Using VASP and MS-B86bl, the band gap is calculated for candidates from a set of 16 crystals that contain oxygen, one at a time, until a value within 0.200 eV of 0.903 eV is found. Candidates and their known mean atomic mass:

| candidate | structure | mean atomic mass (u) |
|---|---|---|
| SrTiO3 | R-3 | 36.7 |
| Ba2CuO3 | Immm | 64.4 |
| BaSnO3 | cubic perovskite | 60.8 |
| SiGe6O8 | F-43m | 39.5 |
| Pr2SeO2 | P-3m1 | 78.6 |
| YInCO | P6_3mc | 57.9 |
| RuO2 | rutile | 44.4 |
| MgHg2O3 | P3m1 | 78.9 |
| SrMgO2 | P4/mmm | 36.0 |
| WO3 | P6/mmm | 58.0 |
| BaPbO3 | cubic perovskite | 78.5 |
| TeO3 | R-3c | 43.9 |
| SnO2 | rutile | 50.2 |
| BeO | zinc blende | 12.5 |
| TiSi3O8 | Pmmm | 21.7 |
| MgZn2O3 | P3m1 | 33.8 |

For crystals that contain oxygen, earlier results indicate that mean atomic mass and band gap mostly move in opposite directions: a higher mean atomic mass goes with a smaller band gap. This relation is used to select candidates.

The search begins with YInCO, which gives 1.247 eV. The value is too high. Ba2CuO3, with its higher mean atomic mass of 64.4 u, is calculated next and yields 0.000 eV. Linear estimate: target at mean atomic mass ≈ 59.7 u. Nearest remaining candidate: BaSnO3, mean atomic mass 60.8 u. Result: 0.879 eV. The value lies within the tolerance around the target of 0.903 eV, so this crystal is the one sought.